# Finding a target mean nearest-neighbour distance among crystals of space group P-3m1

There are 11 crystals of space group P-3m1 to choose from, and the goal is a mean nearest-neighbour distance of 2.270 Å within 0.030 Å. Candidates are calculated in turn with PET-OMat-S in UPET 0.3.1. Here is the mean atomic mass for all candidates, which was known beforehand.

```
candidate     mean atomic mass (u)
Ti4Cr2CN                     40.18
Ba2TiVS6                     56.58
Ag2Au3Pd4Sn3                132.37
Ti2CrCN2                     31.29
Mg2CdSe3                     66.32
SrZn2P2                      56.07
Ni5Te8                      101.10
SrLa2Sn3O9                   57.70
ZrHf2WN4                     86.01
Al3Pt2                       94.22
Ga2O3                        37.49
```

For crystals of space group P-3m1, earlier results link a higher mean atomic mass to a larger mean nearest-neighbour distance in most cases. This is used to pick the next candidate. For Ti2CrCN2, the first candidate, the result is 2.108 Å. Too low. The next candidate is Ba2TiVS6, whose mean atomic mass is higher at 56.58 u, and it gives 2.591 Å. From the last two results, the linear estimate is a mean atomic mass of about 39.77 u. Among those left, Ti4Cr2CN is nearest with 40.18 u. It gives 2.258 Å. This is close enough to 2.270 Å, and the search ends here after three runs.